For PdH (rock salt), we want the biaxial strain in the (001) plane that gives a Fermi velocity of 7.909 ×10⁵ m/s within 0.004 ×10⁵ m/s. Calculations with PBEsol in SIESTA 5.4.2 settle this. The set of possible settings is limited to -0.8, 0, +0.8 and +1.6 %.

The first run, at 0 %, gives 7.935 ×10⁵ m/s. We are above the target and cannot yet tell which way to move, so we run at +0.8 %. The result is 7.910 ×10⁵ m/s. That is close enough to the target of 7.909 ×10⁵ m/s, and the search stops.